### Finding the biaxial strain in its plane that gives ZrSeS (single layer) the wanted mean nearest-neighbour distance

The task is to find out at which biaxial strain in its plane the mean nearest-neighbour distance of ZrSeS (single layer) equals 2.5967 Å, within 0.0010 Å, using calculations with PET-MAD-S 1.6+D3(BJ) in UPET. We can only run the calculations at the following settings: -1.6, -0.8, 0, +0.8 and +1.6 %. Values in between are not available.

We start at −0.8 % and get 2.6025 Å.

The value so far is too high. Since stretching a crystal usually moves its atoms apart, the next run uses −1.6 %, and it gives 2.5966 Å.

Good, that lies within the tolerance of the target value. The search ends here.